## Worked example: searching crystals with the bcc structure for a target Fermi velocity

We are looking for a Fermi velocity of 4.038 ×10⁵ m/s, within 0.400 ×10⁵ m/s, among 12 crystals with the bcc structure. The Fermi velocity is calculated for one crystal at a time, with PBE in the unnamed plane-wave code. Earlier calculations give the mean nearest-neighbour distance for each candidate, as listed here.

| candidate | mean nearest-neighbour distance (Å) |
|---|---|
| Bi | 3.447 |
| In | 3.303 |
| Sb | 3.280 |
| Fe | 2.453 |
| Ir | 2.696 |
| Ti | 2.820 |
| Ru | 2.644 |
| Cu | 2.498 |
| Au | 2.859 |
| Ag | 2.861 |
| Co | 2.432 |
| Ni | 2.426 |

For crystals with the bcc structure, earlier results show the mean nearest-neighbour distance and the Fermi velocity mostly rising together, so a larger mean nearest-neighbour distance suggests a higher Fermi velocity. That guides our choice. The first candidate is Cu. Its Fermi velocity comes out as 10.672 ×10⁵ m/s. Too high a result points to a smaller mean nearest-neighbour distance, and Ni, at 2.426 Å, is calculated next, yielding 2.661 ×10⁵ m/s. Drawing a straight line through the last two points, we expect the target near a mean nearest-neighbour distance of 2.438 Å. The closest candidate left is Co, at 2.432 Å. Its result is 3.286 ×10⁵ m/s. This is too low, so a crystal with a larger mean nearest-neighbour distance is chosen next: Fe, with a mean nearest-neighbour distance of 2.453 Å. It gives 3.969 ×10⁵ m/s. So this crystal is the one we were looking for.